The aim is to identify the biaxial strain in the (0001) plane for which the volume per atom of SiO2 (P3_121) equals 12.97 Å³ to within 0.02 Å³. This is addressed by calculations with UPET 0.3.1 at the PET-OMat-S level. Runs are possible at -1.5, -1, -0.5 and 0 % only, and no other settings were considered.

The search is started at 0 %, which yields 13.29 Å³.

The last value was found to be too high. This points to the side of -1 %, because stretching a crystal usually gives it more volume, and a value of 13.07 Å³ was obtained with that setting.

A straight line through the last two results reaches the target at about -1.45 %. The nearest available setting, -1.5 %, gives 12.96 Å³.

The search ends at -1.5 %, which gives 12.96 Å³ and thus meets the target after three runs.